Search over biaxial strain in the (001) plane for a prescribed minimum optical phonon frequency in TiH (P4_2/mmc)

Calculations with MACE-MPA-0 in MACE were used to find the biaxial strain in the (001) plane that brings the minimum optical phonon frequency of TiH (P4_2/mmc) to 176 cm⁻¹ within 1 cm⁻¹. Calculations are available only at -2.4, -1.2, 0, +1.2 and +2.4 %.

At -1.2 %, the first calculation yields 173 cm⁻¹. The result lies below the target. A second run at -2.4 %, needed to establish the direction, gives 180 cm⁻¹. The target of 176 cm⁻¹ lies between the results for the neighbouring settings -2.4 % and -1.2 %, but neither is within the tolerance. The closest is -1.2 %, with 173 cm⁻¹. Linear interpolation between the two results reaches the target at about -1.7 %.